Problem: determine the biaxial strain in the (001) plane that gives BaTiO3 (cubic perovskite) a maximum zone-centre phonon frequency without LO shift of 659.2 cm⁻¹ ± 4.0 cm⁻¹. Method: rigid-ion Morse, as run in LAMMPS 22 Jul 2025. The setting can take only the values -4.5, -3, -1.5 and 0 %, and each run uses one of these.

The first run, at 0 %, gives 643.6 cm⁻¹.

An extreme setting was used first, and the value it produced is below the target. Because no setting lies further out, the search proceeds inward to -1.5 %, which gives 661.5 cm⁻¹. This is within the tolerance, so the search ends.